Target: a minimum direct gap of 0.362 eV for W3MoO12 (R-3), with a tolerance of 0.005 eV. The setting to vary is the biaxial strain in the (11-20) plane, and the calculations use PBE in GPAW. We can only run the calculations at -1, 0, +1 and +2 %.

Run one is at 0 %. It gives 0.394 eV. Since the value is too high and one run cannot tell the direction, we also run at +1 %. The result is 0.365 eV. That is within the tolerance, and the search ends after two runs.